# Mean nearest-neighbour distance of AlIn (P4/mmm) as a function of strain along [001] under uniaxial stress

We want the strain along [001] under uniaxial stress at which AlIn (P4/mmm) has a mean nearest-neighbour distance of 3.156 Å, with a tolerance of 0.001 Å. Each run is a PBE calculation in VASP 6.6.1. For this question, the set of allowed settings is fixed: 0, +1.5, +3 and +4.5 %.

Starting at +3 %, the calculation gives 3.152 Å.

At this point the result is too low. It is known that stretching a crystal usually moves its atoms apart. Applying this, the next setting is +4.5 %, and the run gives 3.159 Å.

Settings +3 % and +4.5 % bracket the target of 3.156 Å, yet both results lie outside the tolerance, and no setting exists between them. The best available result is therefore 3.159 Å, obtained with +4.5 %. Drawing a straight line between the two results gives about +3.9 % as the point where the target would be reached.